## Picking one of the films with (010) faces that contain oxygen by its electron affinity

The goal is an electron affinity of 4.437 eV, within 0.090 eV. The candidates are 11 films with (010) faces that contain oxygen. We calculate them one after the other with PBE, using GPAW 26.7.0.

Earlier calculations give the band gap of each candidate. The table lists them.

\begin{tabular}{lrrr}
\hline
candidate & crystal structure & film & band gap (eV) \\
\hline
AlInO3(010) & Cc & 12.3 Å & 2.089 \\
SiO2(010) & Cc & 4.4 Å & 5.357 \\
MgZn3O4(010) & Cm & 6.6 Å & 1.792 \\
ZnCdO2(010) & Pmc2\_1 & 6.1 Å & 0.940 \\
MgHf2O5(010) & Cmcm & 10.3 Å & 3.578 \\
Cs2CuAgO2(010) & C2/m & 5.9 Å & 0.923 \\
HfVO4(010) & Pc & 9.9 Å & 0.155 \\
ZrTiO4(010) & P2\_12\_12 & 10.3 Å & 2.929 \\
ZrHf3O8(010) & Cmmm & 6.9 Å & 3.789 \\
TiTaO4(010) & Cmmm & 3.4 Å & 0.289 \\
ZrGeO4(010) & Cmmm & 16.9 Å & 0.949 \\
\hline
\end{tabular}

Among films with (010) faces that contain oxygen, the electron affinity is mostly smaller where the band gap is larger. This is known from earlier results. We choose candidates with it in mind.

For ZrTiO4(010), the first candidate, the electron affinity is 3.778 eV. The result is too low, so we go to a smaller band gap. The next candidate is AlInO3(010) (band gap 2.089 eV). We get 4.422 eV. So this crystal is the one we wanted. We stop.